# Selecting a crystal with a target Young's modulus from crystals that contain aluminium

Among 10 crystals that contain aluminium, the aim was to find one with a Young's modulus of 86.67 GPa within 8.00 GPa. The Young's modulus was calculated for one candidate at a time with PET-MAD-S 1.6 in UPET. The table below gives the volume per atom for each candidate, as obtained in previous calculations.

```
candidate    structure  volume per atom (Å³)
Al5B2As5P2         R3m                 19.63
LiAl2AgTe4         I-4                 30.24
Al2PN            P-4m2                 14.75
AlIn3SbAs3        Pmm2                 28.56
AlIn3Sb3As        Pmmm                 25.68
Ba4SrAl9           R3m                 27.30
K3NaAl2In2       P-4m2                 27.89
Al2GaIn2As5         C2                 24.92
Al4PN3           P-43m                 12.60
Sc3AlN4          Pm-3m                 10.65
```

Earlier results for crystals that contain aluminium had shown a tendency for those with a larger volume per atom to have a lower Young's modulus, and the search made use of this.

The first candidate was Al5B2As5P2, for which the Young's modulus came out as 129.76 GPa.

As the last result was too high, the search moved to a larger volume per atom and took Al2GaIn2As5 (24.92 Å³), giving 86.07 GPa.

This value agreed with the target of 86.67 GPa within the tolerance, and the crystal was taken as the one sought.